## Pressure as a handle on the band gap of Cs2Pb2Br3Cl3 (P-4m2)

For Cs2Pb2Br3Cl3 (P-4m2), we want the pressure that gives a band gap of 2.206 eV within 0.030 eV. Calculations with r2SCAN in the unnamed plane-wave code settle this. We can run the calculations at 0, 1, 2 and 4 GPa, and at no other settings.

We start at 1 GPa and obtain 2.045 eV. Too low so far, and with one point the direction is unknown. The run at 4 GPa gives 1.582 eV.

A straight line through the two latest results hits the target at about 0.0 GPa. The closest setting is 0 GPa, with a result of 2.222 eV. That is close enough to the target of 2.206 eV, and the search stops.